# A target band gap among crystals of four elements

The task is to find, among 16 crystals of four elements, one with a band gap of 3.0 eV, give or take 0.2 eV. Each candidate is calculated in turn with PBEsol in Quantum ESPRESSO. Earlier calculations already give the mean nearest-neighbour distance of each candidate. The table below lists them.

| candidate | structure | mean nearest-neighbour distance (Å) |
|---|---|---|
| TiWCN | P3m1 | 2.158 |
| ScAl2GaO6 | P-3m1 | 1.903 |
| Zn2CdSeS2 | I-4m2 | 2.385 |
| RuSnPb2O6 | I4/m | 2.113 |
| Hg4Te2SeS | P1 | 2.649 |
| Ga2BAs2P | Imm2 | 2.177 |
| Sr3ZrHf2O9 | P4/mmm | 2.225 |
| BeHg4Te4Se | R3m | 2.653 |
| BPSO3 | P1 | 1.560 |
| ScV2IN2 | P-6m2 | 2.133 |
| CaMgC2O6 | R-3 | 1.478 |
| Hf4Ni4Si3Pb | P-43m | 2.500 |
| Zn2BeSeS2 | P3m1 | 2.228 |
| ScNbPb2O6 | Pmm2 | 2.036 |
| Ba2HfTiO6 | P4mm | 2.134 |
| Li2NbSbO6 | Amm2 | 1.901 |

Earlier results for crystals of four elements show a pattern. Those with a larger mean nearest-neighbour distance mostly have a smaller band gap. That helps steer the search.

The first candidate is CaMgC2O6. Its band gap comes out at 5.1 eV.

That is too high, so the next candidate should have a larger mean nearest-neighbour distance. The choice is Li2NbSbO6, whose mean nearest-neighbour distance is 1.901 Å. It gives 1.5 eV.

That is too low, so the next candidate should have a smaller mean nearest-neighbour distance. The choice is BPSO3, whose mean nearest-neighbour distance is 1.560 Å. It gives 4.7 eV.

What the search needed was a crystal with a mean nearest-neighbour distance between 1.560 Å and 1.901 Å. Both the results so far and the rule guiding the search point to that range. Among the candidates not yet tried, none lies inside it. Li2NbSbO6 came nearest, with 1.5 eV.